The aim was to identify the pressure at which MgZn (CsCl type) has a volume per atom of 16.484 Å³, within 0.080 Å³. To this end, PET-MAD-S 1.6 calculations were carried out with UPET 0.3.1. The search is limited to the values 0, 2.5, 5 and 7.5 GPa, at which calculations can be performed.

A value of 15.498 Å³ resulted from the initial run at 7.5 GPa.
The value obtained so far was too low. Since pressure lowers the volume per atom, the search moved to 5 GPa, which gave 15.969 Å³.
A linear estimate based on the last two results places the target near 2.3 GPa. The closest available setting is 2.5 GPa, at which 16.516 Å³ was obtained.
Agreement within the tolerance was thereby reached after three runs, and the search was ended.